We look for the strain along [1-100] under uniaxial stress at which In8Te3Se3S2 (P3m1) has a uniaxial stress of -0.544 GPa, within 0.100 GPa, and run PBE+D3(BJ) calculations in VASP 6.6.1 to find it. Runs exist only at the following settings: -2.4, -1.2, +1.2 and +2.4 %.

The first run, at -2.4 %, gives -1.219 GPa. So far the result is too low. Because more stretching needs more tensile stress, the next run uses -1.2 % and obtains -0.604 GPa. The search stops at -1.2 %, where the value of -0.604 GPa meets the target of -0.544 GPa.